### A worked example: setting the in-plane stress of Ga3In2As5 (R3m) through the biaxial strain in the (0001) plane

Our question concerns Ga3In2As5 (R3m): for which biaxial strain in the (0001) plane is its in-plane stress equal to -2.5 GPa, within a tolerance of 0.2 GPa? We answer it by calculation, using UPET 0.3.1 with PET-OMat-S. It should be kept in mind that runs are possible at -2, -1, +1 and +2 % and at no other settings.

We begin at +2 % and obtain 2.2 GPa. The current value is too high. From physics we expect the following: more stretching needs more tensile stress. Following this, we continue with +1 % and obtain 1.1 GPa. If we draw a straight line through the last two runs, it meets the target at roughly -2.3 %. We therefore take the nearest available setting, -2 %, and obtain -2.5 GPa. This is within the tolerance of the target, so the search ends here after three runs.